The question here is which of 12 crystals of space group Cm has a density of 5.879 g/cm³, within 0.200 g/cm³. The density is calculated one candidate at a time with PBEsol in GPAW 26.7.0.

For all candidates, the mean atomic mass is known in advance. The values are as follows.

| candidate | mean atomic mass (u) |
|---|---|
| Ta3W3C5 | 104.9 |
| Nb2MoSi5Ge | 55.0 |
| Ir3TeSe5 | 122.1 |
| TaWMoSi6 | 69.9 |
| Y2HfTiO7 | 46.9 |
| CuAgSnSe3 | 87.8 |
| Zn2Be2Te3S | 70.5 |
| MnCo2NiB2 | 42.2 |
| WMoN3F3 | 47.4 |
| SnC7 | 25.3 |
| Co2NiCu | 60.0 |
| Si3Ge2Sn | 58.0 |

For crystals of space group Cm, previous results indicate that the density is mostly higher where the mean atomic mass is higher. This trend is used to choose candidates. For Si3Ge2Sn, the first crystal calculated, the result is 4.164 g/cm³. To bring the value up, we go to a higher mean atomic mass. The candidate Zn2Be2Te3S, at 70.5 u, gives 5.182 g/cm³. Following a straight line through the last two results, the target should lie near a mean atomic mass of 79.1 u. The closest remaining candidate, CuAgSnSe3 at 87.8 u, gives 5.883 g/cm³. This crystal therefore meets the requirement, which completes the search.